# Strain along [110] under uniaxial stress needed for the target volume per atom of CrFeB2 (I4_1md)

Goal: the strain along [110] under uniaxial stress at which the volume per atom of CrFeB2 (I4_1md) reaches 8.244 Å³, within 0.008 Å³. Calculations with PBE in VASP 6.6.1 answer this. The available settings are limited to -1, 0, +1 and +2 %.

At +1 %, the first run gives 8.290 Å³. So far the result is too high, and stretching a crystal usually gives it more volume. The search therefore moves to 0 %, giving 8.239 Å³. This is close enough to the target, and the search ends after two runs. An interpolation between the runs gives about +0.10 % for exactly 8.244 Å³.